# The electron affinity of films that contain gallium and a search for a set value

Among 9 films that contain gallium, we search for an electron affinity of 3.601 eV, with a tolerance of 0.070 eV. The electron affinity is calculated for one candidate after another, with optB88-vdW in SIESTA. The structures used here come from an earlier relaxation with PBE. We already have the band gap for each candidate from earlier calculations. Here they are.

```
candidate          crystal structure    film  band gap (eV)
AlGaInP3(010)                   Imm2   8.0 Å            1.3
AlGa2SbAs2(11-20)               P3m1   4.2 Å            1.6
AlGa2As3(010)                   Imm2   6.1 Å            0.5
AlGa2As2N(010)                  Imm2   3.8 Å            0.9
Al2GaP3(010)                      Cc  17.5 Å            1.2
LiGaSe2(11-20)                   R3m   4.1 Å            2.6
ScAlGaN3(010)                   Imm2   6.6 Å            1.9
BaLaGaO4(100)                   I4mm   4.0 Å            2.6
GaN(10-10)                  wurtzite   5.6 Å            1.8
```

Among films that contain gallium, a larger band gap mostly goes with a smaller electron affinity. This is known from earlier results. It guided my choice.

1. First we calculate BaLaGaO4(100). It gives 1.623 eV.
2. The result is below the target. The next candidate should have a smaller band gap. We choose Al2GaP3(010), at 1.2 eV. It gives 4.382 eV.
3. Fitting a straight line to the last two results, we expect the target at a band gap of about 1.6 eV. The best match left is AlGa2SbAs2(11-20), with 1.6 eV. This gives 3.663 eV.

This is within the tolerance of the target. So this is the crystal we were looking for.